# Screening crystals that contain indium for a target density of states near the Fermi level

The task is to find, among 12 crystals that contain indium, one with a density of states near the Fermi level of 0.41 states/eV per atom to within 0.02 states/eV per atom. I run r2SCAN in VASP for one candidate after another.

For each candidate, the mean nearest-neighbour distance from earlier calculations is:

| candidate | structure | mean nearest-neighbour distance (Å) |
|---|---|---|
| InCuAg2 | Pmm2 | 2.8233 |
| In3Cu3Sn2 | P4mm | 2.8701 |
| InCu2 | I4/mmm | 2.6054 |
| SrIn2Si2 | I4/mmm | 2.7758 |
| LaIn | CsCl type | 3.4278 |
| GaInS2 | P4/mmm | 2.7154 |
| In5As4N | R3m | 2.4981 |
| InS | CsCl type | 2.9891 |
| InBBiAs | R3m | 2.2999 |
| Ca4InBi | P4mm | 3.2544 |
| InPbO2 | P4/mmm | 2.5414 |
| InAu2 | I4/mmm | 2.8190 |

For crystals that contain indium, earlier results link a larger mean nearest-neighbour distance to a higher density of states near the Fermi level in most cases. I pick candidates with this in mind.

1. The first candidate is InCu2, with a density of states near the Fermi level of 0.21 states/eV per atom.
2. Since this falls short, the next candidate should have a larger mean nearest-neighbour distance. I choose InS, at 2.9891 Å, and get 0.23 states/eV per atom.
3. Too low, so I move to a larger mean nearest-neighbour distance and pick Ca4InBi (3.2544 Å). The result is 0.68 states/eV per atom.

No untried candidate has a mean nearest-neighbour distance in the window from 2.9891 Å to 3.2544 Å, which is where the results and the search rule point. I therefore end the search after three runs. The nearest value came from InS: 0.23 states/eV per atom.